Which of 9 crystals of three elements has a maximum zone-centre phonon frequency without LO shift of 549.4 cm⁻¹, within 20.0 cm⁻¹? The maximum zone-centre phonon frequency without LO shift is calculated for one candidate at a time, with PET-MAD-S 1.6 in UPET 0.3.1. The table lists the mean nearest-neighbour distance of each candidate, taken from earlier calculations.

| candidate | structure | mean nearest-neighbour distance (Å) |
|---|---|---|
| Y4N3F3 | C2 | 2.2576 |
| ZnPbTe2 | P-4m2 | 2.8004 |
| In3As2P | Imm2 | 2.5864 |
| RbHgCl3 | cubic perovskite | 2.8638 |
| HfWO5 | Pmma | 1.9155 |
| Ga2CS | R-3m | 2.2766 |
| Ti2Ag5F13 | C2/m | 2.0567 |
| ThMoB4 | Cmmm | 2.0444 |
| Li2CuN | P3m1 | 1.9929 |

For crystals of three elements, earlier results suggest that the mean nearest-neighbour distance and the maximum zone-centre phonon frequency without LO shift tend to move in opposite directions. Candidates with a larger mean nearest-neighbour distance are therefore expected to have a lower maximum zone-centre phonon frequency without LO shift.

1. Calculating Ga2CS first gives a maximum zone-centre phonon frequency without LO shift of 478.7 cm⁻¹.
2. Since the value is too low, we turn to Ti2Ag5F13, with a smaller mean nearest-neighbour distance of 2.0567 Å. The result is 544.2 cm⁻¹.

That matches the target of 549.4 cm⁻¹, so this is the crystal that was sought.